**The effective hole mass of crystals that contain sodium: a targeted screening**

Which of 12 crystals that contain sodium has an effective hole mass of 0.46 mₑ, within 0.05 mₑ? We calculate the effective hole mass one candidate at a time with PBEsol in GPAW 26.7.0.

For each candidate, the band gap has already been calculated, and these values are collected in the following table.

\begin{tabular}{lrr}
\hline
candidate & structure & band gap (eV) \\
\hline
CsNaPb2Br6 & P4/mmm & 1.4 \\
NaCaI3 & Pnma & 3.5 \\
NaAlS2 & I4\_1/amd & 2.1 \\
Cs2NaBr3 & P-3m1 & 4.0 \\
NaAsTeSe & P3m1 & 0.6 \\
K2NaN9 & C2/m & 4.3 \\
NaCaLaBr6 & P312 & 3.8 \\
Na2TeBr3Cl3 & R3m & 2.0 \\
Na3AsS4 & P-42\_1c & 1.4 \\
NaAgCl2 & P4/mmm & 1.1 \\
Na2Ga2Te3Se & Fmm2 & 0.4 \\
NaLiGa2Se4 & C222\_1 & 1.9 \\
\hline
\end{tabular}

For crystals that contain sodium, earlier results indicate that the effective hole mass is mostly larger where the band gap is larger, and the search made use of this. The first candidate is Cs2NaBr3, whose effective hole mass comes out as 1.32 mₑ. The value exceeds the target, so the next candidate has a smaller band gap. This is NaAlS2, with 2.1 eV, and it gives 0.45 mₑ. This is the crystal that was sought, and the search ends here.